## Searching films with (111) faces for a given surface energy

Which of these 13 films with (111) faces has a surface energy of 1.8 J/m², within 0.1 J/m²? We find out by calculating surface energy for one candidate after another with PBE in GPAW. For each candidate, the mean nearest-neighbour distance is already known from earlier calculations, as shown in the table.

```
candidate   crystal structure    film  mean nearest-neighbour distance (Å)
W(111)                    bcc   7.4 Å                                 2.61
BaF2(111)            fluorite   7.2 Å                                 2.65
AgSn2(111)           fluorite   3.9 Å                                 2.90
K(111)                    bcc   7.6 Å                                 4.47
NbZn3(111)         Cu3Au type   4.5 Å                                 2.59
Ir2P(111)        antifluorite  19.4 Å                                 2.40
In(111)                   fcc   8.3 Å                                 3.34
PtSn2(111)           fluorite   3.8 Å                                 2.81
NiSi2(111)           fluorite  12.6 Å                                 2.34
NiCu2(111)           fluorite  15.9 Å                                 2.36
Fe(111)                   bcc   8.2 Å                                 2.40
Pd3Sn(111)         Cu3Au type   9.3 Å                                 2.82
Sr3Ca(111)         Cu3Au type  13.6 Å                                 4.06
```

So to pick the next candidate, we lean on what earlier results show for films with (111) faces: those with a larger mean nearest-neighbour distance mostly have a lower surface energy. We begin with Sr3Ca(111) and get a surface energy of 0.4 J/m². Too low. Next is In(111), whose mean nearest-neighbour distance is smaller at 3.34 Å, and it gives 0.3 J/m². So In(111) took us further from the target, even though mean nearest-neighbour distance said otherwise. Mean nearest-neighbour distance is only a rough guide, and the search continues. Since the result is below the target, we pick Ir2P(111) with its smaller mean nearest-neighbour distance of 2.40 Å. That gives 1.8 J/m². This one meets the target of 1.8 J/m² within the tolerance, which makes it the crystal we were after.